The task is to find, among 10 point defects in crystals that contain tantalum, one with a defect formation energy of 1.52 eV, to within 0.20 eV. Each candidate needs its own r2SCAN calculation in VASP. We start from known values. The next table gives the maximum shift of a host atom of each candidate from earlier work.

| candidate | crystal structure | defect | max. shift of a host atom (Å) |
|---|---|---|---|
| ScTaC2 | Pmmn | Ta vacancy, cell of 31 atoms | 0.16 |
| TaWO4 | P-42_1m | Ta vacancy, cell of 23 atoms | 0.39 |
| SrTaO3 | cubic perovskite | Sr-on-Ta antisite, cell of 40 atoms | 0.15 |
| TiTa2NbAl12 | Pmmm | Ta-on-Al antisite (site 2 of 6), cell of 32 atoms | 0.06 |
| Hf2TaNbN4 | P3m1 | Ta-on-Nb antisite, cell of 32 atoms | 0.02 |
| TaMoC2 | P-6m2 | Mo vacancy, cell of 35 atoms | 0.20 |
| HfTaAlC | P-3m1 | C vacancy (next to 6 Ta), cell of 31 atoms | 0.03 |
| HfTa2C3 | I4/mmm | Hf-on-Ta antisite, cell of 30 atoms | 0.03 |
| Ta2VC3 | I4/mmm | V vacancy, cell of 29 atoms | 0.19 |
| TaNb3N4 | Pmm2 | Nb-on-Ta antisite, cell of 32 atoms | 0.02 |

The choice follows a trend from earlier results for point defects in crystals that contain tantalum. Where the maximum shift of a host atom is larger, the defect formation energy is mostly higher as well.

First you compute the Hf-on-Ta antisite in HfTa2C3 and get -1.08 eV. Since the value falls short of the target, the Ta vacancy in ScTaC2 comes next, with a larger maximum shift of a host atom of 0.16 Å. It gives 9.57 eV. A linear estimate from the last two results points to a maximum shift of a host atom near 0.06 Å. The closest remaining candidate is the Ta-on-Al antisite in TiTa2NbAl12 (0.06 Å), which yields 1.02 eV. The result lies below the target. You move to a larger maximum shift of a host atom and pick the Sr-on-Ta antisite in SrTaO3 (0.15 Å), which yields 1.54 eV. The value is close enough to 1.52 eV, so this crystal is the answer.